Which of 11 crystals of three elements has a maximum zone-centre phonon frequency without LO shift of 299.1 cm⁻¹, within 20.0 cm⁻¹? The maximum zone-centre phonon frequency without LO shift is calculated for one candidate at a time. The calculations use SevenNet-l3i5 in SevenNet.

The volume per atom of every candidate is known from earlier calculations. Here they are.

| candidate | structure | volume per atom (Å³) |
|---|---|---|
| NaCuF2 | P4/mmm | 12.10 |
| TiNbAl4 | Amm2 | 16.12 |
| Ta2Mo3C5 | P-6m2 | 10.79 |
| Mg2Hg3Se5 | Imm2 | 29.43 |
| Sn4PbSe5 | I4/mmm | 28.31 |
| AlAuO3 | C2/c | 11.88 |
| Si5SnC6 | P3m1 | 11.43 |
| Ag2Sn2C3 | R3m | 15.96 |
| Ta2CuO6 | P-42_1m | 11.69 |
| Zn5TeS4 | I-4m2 | 21.99 |
| Al2NiRu | P2_1 | 13.29 |

Earlier results cover crystals of three elements. In them, the maximum zone-centre phonon frequency without LO shift is mostly lower where the volume per atom is larger. This helps decide which candidate to try.

1. The first calculation is for Ta2Mo3C5. It gives a maximum zone-centre phonon frequency without LO shift of 692.2 cm⁻¹.
2. Too high. The next candidate needs a larger volume per atom. That is Zn5TeS4, at 21.99 Å³. Its result is 295.2 cm⁻¹.

The search ends here. This crystal is the one sought.